The biaxial strain in the (001) plane at which the density of Cu3Sn (Pmmn) reaches 9.085 g/cm³, within 0.008 g/cm³, was determined from r2SCAN+SOC calculations performed with the unnamed plane-wave code. No runs are possible at settings other than -0.8, 0, +0.8 and +1.6 %.

A value of 9.158 g/cm³ resulted from the initial run at 0 %. The value obtained so far was too high. Since stretching a crystal usually lowers its density, the search moved to +1.6 %, which gave 9.068 g/cm³. The runs at 0 % and +1.6 % lie on either side of the target. An intermediate setting, +0.8 %, was therefore used, and 9.107 g/cm³ was obtained. Although the target of 9.085 g/cm³ is bracketed by the results for the neighbouring settings +0.8 % and +1.6 %, both deviate from it by more than the tolerance. The best agreement is found for +1.6 %, with 9.068 g/cm³. By linear interpolation, the target would be reached at roughly +1.25 %.